### Finding the right strain along [001] under uniaxial stress for a chosen density in KLaTi2O6 (Pmm2)

At which strain along [001] under uniaxial stress does the density of KLaTi2O6 (Pmm2) reach 4.89 g/cm³, within 0.01 g/cm³? Calculations with PBE in VASP 6.6.1 can answer this. Runs were possible at a fixed set of settings only. These were -2.4, -1.2, 0, +1.2 and +2.4 %.

At 0 %, the calculation gives 4.97 g/cm³. The current value is too high. Here the physics helps, since stretching a crystal usually lowers its density. The next setting is therefore +1.2 %. It gives 4.94 g/cm³.

A straight line through the last two runs hits the target at about +3.2 %. The nearest available setting is +2.4 %. It gives 4.90 g/cm³. That meets the target of 4.89 g/cm³, so the search is over.